## The mean nearest-neighbour distance across crystals that contain nitrogen: a search for a set value

The task is to find which of 15 crystals that contain nitrogen has a mean nearest-neighbour distance of 1.753 Å, within 0.020 Å. The mean nearest-neighbour distance is calculated for one candidate at a time with r2SCAN in VASP 6.6.1.

For each candidate, the mean atomic mass is known in advance. The values are as follows.

| candidate | mean atomic mass (u) |
|---|---|
| GaAuIN (R3m) | 101.9 |
| ZrTa2NbN4 (Cmmm) | 75.3 |
| Al3SbN2 (Imm2) | 38.5 |
| TaV2N3 (I4/mmm) | 54.1 |
| LaScAlN3 (P3m1) | 42.1 |
| ScAlGa2N4 (Pm) | 33.4 |
| HfTiN2 (C2/m) | 63.6 |
| ZrTaN2 (C2/m) | 75.0 |
| Si5SnN8 (Pm) | 26.5 |
| HfTi3NbN5 (Imm2) | 48.5 |
| ScInN2 (Pmmn) | 46.9 |
| Ge2SiN4 (spinel) | 32.8 |
| Zr2HfAlN (Cmcm) | 80.4 |
| TaCrN (P4/nmm) | 82.3 |
| Ga2AsN (P-4m2) | 57.1 |

Earlier results show that for crystals that contain nitrogen the mean nearest-neighbour distance is mostly larger when the mean atomic mass is higher. The choice of candidates follows this trend.

1. The first calculation, for TaCrN, gives 2.107 Å.
2. This is above the target, so a crystal with a lower mean atomic mass is taken next: LaScAlN3, with a mean atomic mass of 42.1 u. It gives 2.267 Å.
3. The value for LaScAlN3 runs counter to the rule of thumb and moves away from the target. Factors other than the mean atomic mass evidently contribute, and further candidates are examined. As the result lies above the target, Si5SnN8 is chosen next for its lower mean atomic mass of 26.5 u. It yields 1.748 Å.

This lies within the tolerance, which identifies this crystal as the one sought.